How the biaxial strain in the (0001) plane is chosen to give NaLiS2 (P3m1) a wanted strain normal to the plane

At which biaxial strain in the (0001) plane does the strain normal to the plane of NaLiS2 (P3m1) come to 0.23 %, within 0.04 %? This is found out here by a series of calculations with PET-OMat-S, carried out in UPET 0.3.1. Calculations can be run only at the following settings: -1.5, -0.75, +0.75 and +1.5 %.

First, the calculation is run at +1.5 %, giving -0.44 %.

So far the result is too low. It is known that a crystal that is stretched in a plane usually gets thinner across it. Accordingly, -0.75 % is tried next, and 0.23 % is obtained.

The target is therefore met within the tolerance, and the search ends here after two runs.